Tuning the minimum direct gap of HgSO4 (F-43m) by adjusting the pressure

This search looks for the pressure that brings the minimum direct gap of HgSO4 (F-43m) to 2.04 eV, with a tolerance of 0.04 eV, using PBE calculations run in VASP 6.6.1. The calculations are restricted to the following settings: 2, 4, 6 and 8 GPa.

At 6 GPa, the starting point, the result is 2.58 eV. The first value is too high. A run at 8 GPa is needed to establish the direction, and it gives 2.82 eV. Based on a linear estimate through the last two runs, the target should lie at about 1.5 GPa. At 2 GPa, the nearest available setting, the result is 2.02 eV. This is within the tolerance, so 2 GPa is the answer, with a value of 2.02 eV.

All runs discussed so far are summarized in the following table, listed in the sequence in which they were carried out.

```
pressure (GPa)  minimum direct gap (eV)
6                                  2.58
8                                  2.82
2                                  2.02
```